### Number of layers as a control on the ionisation energy of MgCl2 (R-3m)

Using PBE+D3(BJ) in GPAW 26.7.0, the number of layers is varied until the ionisation energy of MgCl2 (R-3m) lies within 0.007 eV of 8.208 eV. The available settings were limited to 1, 2, 3 and 4 layers.

The search begins at 1 layer, with a result of 8.228 eV.

With the first setting already at the limit of the range and its result too high, every remaining candidate lies on one side. Next in line is 3 layers, with a result of 8.126 eV.

The target lies between the results at 1 layer and 3 layers, so the next run is at 2 layers, between them. It gives 8.211 eV.

With this value inside the tolerance, the search stops after three runs.